We sought the biaxial strain in the (11-20) plane at which ZrMoN2 (P-3m1) had a density of 7.86 g/cm³, within 0.02 g/cm³, and answered the question with r2SCAN+D3(BJ) in the unnamed code. No settings other than -1.5, 0, +1.5 and +3 % could be used for the runs.

At 0 %, the first calculation yielded 8.15 g/cm³. Because stretching a crystal usually lowers its density, and the value up to this point was too high, +3 % was taken as the next setting. It yielded 7.86 g/cm³. This lay within the tolerance of the target, and the search ended there after two runs.